To establish the biaxial strain in the (0001) plane at which the band gap of GaN (wurtzite) equaled 1.983 eV to within 0.007 eV, a series of PBE calculations was run in Quantum ESPRESSO 7.5. The geometries were taken from an earlier relaxation with PBEsol. Only the settings -1, -0.5, 0, +0.5 and +1 % were available for the calculations.

The starting point was 0 %, with a result of 1.964 eV. As the value lay below the target and its dependence on the setting was not yet known, a second point at +1 % was calculated. It gave 1.868 eV. The last step went in the wrong direction, so the next run was made on the other side, at -0.5 %. It gave 1.986 eV. With this value within the tolerance, the search ended.